Which of 11 films with (001) faces that contain oxygen has an ionisation energy of 5.299 eV, within 0.100 eV? The ionisation energy is calculated for one candidate at a time with PBEsol in Quantum ESPRESSO 7.5. The mean nearest-neighbour distance of each candidate is known from previous calculations:

| candidate | crystal structure | film | mean nearest-neighbour distance (Å) |
|---|---|---|---|
| ScTaO4(001) | C2/m | 13.0 Å | 1.9301 |
| SrZnO2(001) | Pnma | 5.6 Å | 2.0040 |
| MgO(001) | rock salt | 12.6 Å | 2.1017 |
| ZnSiO3(001) | C2/m | 11.0 Å | 1.7685 |
| TiO2(001) | Pbcn | 9.8 Å | 1.8272 |
| CsReO4(001) | I4_1/amd | 7.3 Å | 1.9490 |
| CdSe2O5(001) | C2/c | 7.8 Å | 1.7671 |
| NaIO4(001) | I4_1/a | 14.7 Å | 1.9102 |
| ZnO(001) | rock salt | 6.4 Å | 2.1174 |
| CO2(001) | P4_12_12 | 5.6 Å | 1.3081 |
| BaSrPdO3(001) | – | 13 Å, Ba at the surface | 2.2014 |

Among films with (001) faces that contain oxygen, a larger mean nearest-neighbour distance mostly goes with a lower ionisation energy, according to earlier results. The search uses this.

1. The search starts with ScTaO4(001), which gives 6.753 eV.
2. This is too high, so the next candidate has a larger mean nearest-neighbour distance: ZnO(001), with 2.1174 Å. It gives 5.145 eV.
3. A straight line through the last two results puts the target at a mean nearest-neighbour distance of about 2.0995 Å. Of the remaining candidates, MgO(001) comes nearest, with 2.1017 Å. It gives 5.270 eV.

With 5.270 eV, MgO(001) meets the target after three runs.